Picking one of the crystals of space group C2 by its band gap

The task is to find which of 9 crystals of space group C2 reaches a band gap of 2.30 eV ±0.10 eV. Candidates are run one by one with PBEsol in the unnamed code.

Each candidate's mean atomic mass is known in advance:

```json
[
  {"candidate": "FeNi", "mean atomic mass (u)": 57},
  {"candidate": "Ge9Pb", "mean atomic mass (u)": 86},
  {"candidate": "AgAu2Pt3", "mean atomic mass (u)": 181},
  {"candidate": "Cd3Cu2Sn3O8", "mean atomic mass (u)": 59},
  {"candidate": "Na2Al2SeS3", "mean atomic mass (u)": 34},
  {"candidate": "Li2Ga2Se3S", "mean atomic mass (u)": 53},
  {"candidate": "Si2Ge5Sn2Pb", "mean atomic mass (u)": 86},
  {"candidate": "ScInGe2O7", "mean atomic mass (u)": 38},
  {"candidate": "Mg3ZnTe2Se2", "mean atomic mass (u)": 69}
]
```

Among crystals of space group C2, those with a higher mean atomic mass have mostly had a smaller band gap in earlier results. That guides which candidate to try. First up: FeNi, giving 0.00 eV. Fell short. Next, Na2Al2SeS3, whose mean atomic mass is lower at 34 u, gives 3.23 eV. Joining the last two results by a straight line, the target falls at a mean atomic mass of about 41 u. Next is ScInGe2O7, at 38 u: 2.93 eV. Too high. A higher mean atomic mass should help, so Li2Ga2Se3S (53 u) comes next and yields 2.29 eV. That is the one, so no further candidates need to be checked.